The task is to find the shear strain between [1-100] and [11-20] at which GaAgO2 (R-3m) has a mean nearest-neighbour distance of 2.000 Å, give or take 0.001 Å. We use PBEsol in Quantum ESPRESSO and try one setting after another. Only 0, +2.25, +4.5 and +6.75 % are available as settings for the runs, and any answer must be chosen from among them.

Our first calculation, at 0 %, yields 2.019 Å. Since the first run sat at the edge of the available settings and its value was too high, all remaining candidates lie on one side. Of these, +2.25 % comes next, and it gives 2.009 Å. If we draw a straight line through the two most recent results, it meets the target near +4.3 %. We therefore run at +4.5 %, the closest available setting, and get 1.999 Å. That result is close enough to the target, 2.000 Å, and the search ends after three runs.

It helps to see the runs side by side, so the table that follows collects them in the order we ran them.

```
strain (%)  mean nearest-neighbour distance (Å)
0                                         2.019
2.25                                      2.009
4.5                                       1.999
```